**Search among crystals of space group Pnnm for a specified bulk modulus**

The aim of this search is to identify, among 10 crystals of space group Pnnm, one whose bulk modulus equals 33.4 GPa to within 6.0 GPa. Each candidate was calculated individually with UPET 0.3.1 at the PET-OMAD-S level. The table below gives the mean nearest-neighbour distance of each candidate, taken from earlier calculations.

```
candidate  mean nearest-neighbour distance (Å)
LiAgS2                                   2.435
InS                                      2.521
FeTe2                                    2.521
FeSe2                                    2.327
RuP2                                     2.272
SrCl2                                    2.866
FeS2                                     2.193
WMoN2                                    2.166
OsAs2                                    2.443
CaI2                                     3.085
```

Earlier results for crystals of space group Pnnm show that those with a larger mean nearest-neighbour distance mostly have a lower bulk modulus, and this trend was used to guide the choice of candidates. The first calculation, for CaI2, yields a bulk modulus of 17.6 GPa. Being below the target, this result points to a smaller mean nearest-neighbour distance. SrCl2, with 2.866 Å, was therefore calculated next and gives 29.3 GPa. This crystal meets the requirement, and no further candidates were examined.